The aim is to find, among 12 crystals that contain titanium, one with a density of 6.4 g/cm³, within a tolerance of 0.2 g/cm³. The calculations use PBE in VASP and are done one candidate at a time.

The following table lists the known mean atomic mass of each candidate.

```
candidate,structure,mean atomic mass (u)
Ti5NbN6,P-3m1,35
LaTiFe2O6,P3m1,39
CaTi2SnO6,Amm2,35
TiCuAs,P6_3/mmc,62
HfTi3Si4,Pmmm,54
BaTiSO2,P4/mmm,50
Ba2TiWO6,P4/mmm,60
Ti3TaSi4,Pmmm,55
CsNdTi2O6,P4/mmm,47
TiTaC,Cmmm,80
HfTi2V2Si3,Pm,58
TiPbN2,R-3m,71
```

The choice is guided by what earlier results show for crystals that contain titanium: where the mean atomic mass is higher, the density is mostly higher as well.

For the first candidate, LaTiFe2O6, the density comes out as 5.6 g/cm³. Since the value falls short of the target, CsNdTi2O6 was taken next because of its higher mean atomic mass of 47 u. The result is 6.1 g/cm³. The value lies below the target. The next candidate, BaTiSO2, has a higher mean atomic mass of 50 u and yields 5.0 g/cm³. The rule of thumb fails for BaTiSO2, whose result lies further from the target. So the mean atomic mass is not the only thing that counts. We continue the search. Since the value falls short of the target, TiCuAs was taken next because of its higher mean atomic mass of 62 u. The result is 6.8 g/cm³. Since the result exceeds the target, the next choice is HfTi2V2Si3, whose mean atomic mass of 58 u is lower. It yields 6.4 g/cm³. So this is the crystal that was looked for, and no further candidates need to be checked.